Identifying a crystal with a target mean nearest-neighbour distance among crystals of space group R3m

We sought, among 11 crystals of space group R3m, a crystal with a mean nearest-neighbour distance of 2.316 Å to within 0.020 Å. Candidates were calculated one after another with PBE using Quantum ESPRESSO.

For all candidates, the mean atomic mass is known in advance, as listed below.

```
candidate	mean atomic mass (u)
Si3Sn	50.7
SiSn	73.4
Ge2SnN4	45.7
AlIn3N4	53.4
AgPtRu3	121.2
Ti7NbC4	39.7
Al2CoAg	55.2
MgIrP2	69.6
LiSnTeSe	83.1
SrZrNi2Sb2	90.0
Ga2In2SbP3	73.0
```

Among crystals of space group R3m, a higher mean atomic mass has mostly been found together with a larger mean nearest-neighbour distance in earlier results, and the selection of candidates was guided accordingly. The calculation for AgPtRu3, taken first, gives 2.663 Å. As the result exceeds the target, we turned to a crystal with a lower mean atomic mass, namely SrZrNi2Sb2 (90.0 u), which yields 2.634 Å. The value lies above the target. The next candidate, MgIrP2, has a lower mean atomic mass of 69.6 u and gives 2.322 Å. This crystal thus satisfies the target of 2.316 Å within the tolerance and is the one sought.